### Adjusting biaxial strain in the (001) plane to reach a given density in SrTe (rock salt)

This search finds the biaxial strain in the (001) plane for which SrTe (rock salt) reaches a density of 4.91 g/cm³, with a tolerance of 0.01 g/cm³. Runs use WC in Quantum ESPRESSO 7.5. Only the following settings are available for runs: -0.8, 0, +0.8 and +1.6 %.

At +1.6 %, the result is 4.85 g/cm³. Stretching a crystal usually lowers its density. As the value is too low, 0 % is the next setting to try. It gives 4.98 g/cm³. The last two runs, joined by a straight line, meet the target at roughly +0.86 %. The next run is at +0.8 %: 4.91 g/cm³. This is close enough to 4.91 g/cm³. The search is complete.